The effective hole mass was to come to 0.41 mₑ, within 0.01 mₑ, for one of 9 single layers. The candidates were calculated singly with PBE in GPAW. The structures used here came from an earlier relaxation with LDA.

The candidates, with their band gap from earlier calculations, were as follows.

```json
[
  {"candidate": "SnSeS", "band gap (eV)": 0.994},
  {"candidate": "PtSnS4", "band gap (eV)": 1.245},
  {"candidate": "MoS2", "band gap (eV)": 1.838},
  {"candidate": "SnS2", "band gap (eV)": 0.842},
  {"candidate": "HfSeS", "band gap (eV)": 0.681},
  {"candidate": "Ba2GeSnS4", "band gap (eV)": 0.562},
  {"candidate": "Pt2Sn2Se5S3", "band gap (eV)": 0.760},
  {"candidate": "PtSnSe4", "band gap (eV)": 0.832},
  {"candidate": "WS2", "band gap (eV)": 1.995}
]
```

Previous results for single layers indicated that the effective hole mass mostly rose with the band gap, those with a larger band gap having a larger effective hole mass. The search followed this.

The calculation for Pt2Sn2Se5S3, taken first, gave 0.38 mₑ.

Too low, so the search moved to a larger band gap, choosing SnS2 at 0.842 eV. It gave 0.46 mₑ.

Since the value exceeded the target, PtSnSe4, with its smaller band gap of 0.832 eV, was taken next, giving 0.40 mₑ.

That result was within the tolerance, and the search among the crystals ended with this one.